Finding the biaxial strain in the (100) plane that brings MgSiAs2 (I-42d) to a chosen band gap

This search asks which biaxial strain in the (100) plane gives MgSiAs2 (I-42d) a band gap of 1.422 eV, to within 0.020 eV. Each step is an r2SCAN calculation in VASP. We can compute the crystal only at -4.5, -3, -1.5 and 0 %.

The search opens at 0 % with a result of 1.520 eV. No setting lies past the first one, and that first run gives a value that is too high. The search therefore turns to the remaining side and tries -1.5 %, which produces 1.427 eV. With 1.427 eV at -1.5 %, the search reaches its goal of 1.422 eV after two runs.